**Choosing the pressure for a target mean nearest-neighbour distance in YAlInN3 (I4mm)**

We want to know at what pressure the mean nearest-neighbour distance of YAlInN3 (I4mm) comes to 2.071 Å, give or take 0.001 Å. To find out, we run PBEsol in VASP. The settings we are able to run are 0, 2.5, 5, 7.5 and 10 GPa, and no others.

The first run, at 5 GPa, gives 2.081 Å. We know that pressure usually brings the atoms closer together. With the current value too high, that points towards 7.5 GPa, and the run there gives 2.076 Å. From the last two runs, a linear estimate puts the target at roughly 10.0 GPa. We run at 10 GPa, as close as we can get, and obtain 2.071 Å. The result lies within the tolerance, which completes the search.